For CuIrMo2 (Pmm2), find the pressure that gives a Fermi velocity of 4.073 ×10⁵ m/s, within 0.005 ×10⁵ m/s. Method PBEsol, program VASP. Settings other than 0, 2, 4, 6 and 8 GPa cannot be run.

Beginning at 0 GPa: 3.972 ×10⁵ m/s. Value too low at the extreme setting of the first run. That leaves settings on one side only. Next: 4 GPa, giving 4.025 ×10⁵ m/s. A straight line through the last two runs reaches the target near 7.6 GPa. The nearest available setting is 8 GPa, which gives 4.076 ×10⁵ m/s. The target of 4.073 ×10⁵ m/s is met within tolerance, so the search stops here.

The runs are collected in the table below, earliest first.

\begin{tabular}{lr}
\hline
pressure (GPa) & mean Fermi velocity (×10⁵ m/s) \\
\hline
0 & 3.972 \\
4 & 4.025 \\
8 & 4.076 \\
\hline
\end{tabular}